Tuning the mean nearest-neighbour distance of Zn3SeS2 (P3m1): a search over biaxial strain in the (0001) plane

At which biaxial strain in the (0001) plane does the mean nearest-neighbour distance of Zn3SeS2 (P3m1) come to 2.3760 Å, within 0.0008 Å? Calculations with Stillinger-Weber, run in LAMMPS 22 Jul 2025, are used to find out. The settings open to calculation are limited to 0, +1.5, +3 and +4.5 %.

A first run at 0 % yields 2.3646 Å.

At this stage the result is too low. It is known that stretching a crystal usually moves its atoms apart, so the search moved to +3 %, which gave 2.3765 Å.

This lies within the tolerance, so the search ends here.